## Band gap of ScSbTe2Se (single layer) as a function of share of Se replaced by S

Target: a band gap of 0.697 eV for ScSbTe2Se (single layer), within 0.004 eV. Setting varied: share of Se replaced by S. Method: PBEsol in VASP 6.6.1. The data set covers 0, 33.3, 66.7 and 100 % and no other settings.

The search begins at 0 %, with a result of 0.779 eV. The first result, from an end setting, was too high. Settings on one side are all that is left. We try 66.7 % next. The result is 0.729 eV. The direction is right, but the step was too small. A run at 100 % gives 0.695 eV. The target is met within the tolerance. The search ends after three runs.